Among 8 crystals with the rutile structure that contain oxygen, we look for one with a density of 10.680 g/cm³, within 0.300 g/cm³, calculating the density with revPBE in SIESTA for one candidate at a time. The mean atomic mass of each candidate is already available, as the following table shows.

| candidate | mean atomic mass (u) |
|---|---|
| HfO2 | 70.16 |
| WO2 | 71.95 |
| IrO2 | 74.74 |
| ZrO2 | 41.07 |
| NbO2 | 41.63 |
| SiO2 | 20.03 |
| TiO2 | 26.62 |
| SnO2 | 50.24 |

Earlier work on crystals with the rutile structure that contain oxygen shows that their mean atomic mass and density mostly rise together: a higher mean atomic mass tends to mean a higher density. This informs our choice.

The search starts with ZrO2, which gives 5.150 g/cm³.

To bring the result up, we pick a crystal with a higher mean atomic mass, namely IrO2 (74.74 u), and obtain 11.315 g/cm³.

The last two results, joined by a straight line, suggest a mean atomic mass of about 71.27 u. Among the remaining crystals, WO2 with 71.95 u is closest. Its result is 10.500 g/cm³.

That result lies within the tolerance, which makes this crystal the one sought. The search took three runs in total.